Screening crystals of space group I4/mcm for a target volume per atom

One candidate at a time, the volume per atom of 12 crystals of space group I4/mcm is calculated with PBEsol in Quantum ESPRESSO until one lies within 0.6 Å³ of 12.1 Å³.

Already known for all candidates, the mean atomic mass is listed below.

\begin{tabular}{lr}
\hline
candidate & mean atomic mass (u) \\
\hline
YGaO3 & 41.33 \\
Hf2Ga & 142.23 \\
KHBr2 & 49.98 \\
MnFe4B2P & 41.36 \\
MgHfO3 & 50.16 \\
Ta2Ni & 140.20 \\
CaZrO3 & 35.86 \\
Mo5SiB2 & 66.18 \\
Ta5SiB2 & 119.31 \\
K4PbTe3 & 93.30 \\
ZrPb3O5 & 88.09 \\
Co2Ir & 103.36 \\
\hline
\end{tabular}

The choice draws on earlier results for crystals of space group I4/mcm: those with a higher mean atomic mass mostly show a larger volume per atom. The first candidate is K4PbTe3, with a volume per atom of 35.2 Å³. The value lies above the target, so the search turns to a lower mean atomic mass and takes YGaO3, at 41.33 u. This gives 10.8 Å³. A straight line through the last two results puts the target at a mean atomic mass of about 44.10 u. Of those left, MnFe4B2P comes nearest (41.36 u), and it gives 9.3 Å³. Against the rule of thumb, MnFe4B2P takes the result further from the target. The mean atomic mass alone does not decide, and the search goes on. Since the result is below the target, the next candidate has a higher mean atomic mass. The choice is MgHfO3 (50.16 u), which gives 12.2 Å³. With this result, the crystal sought has been found.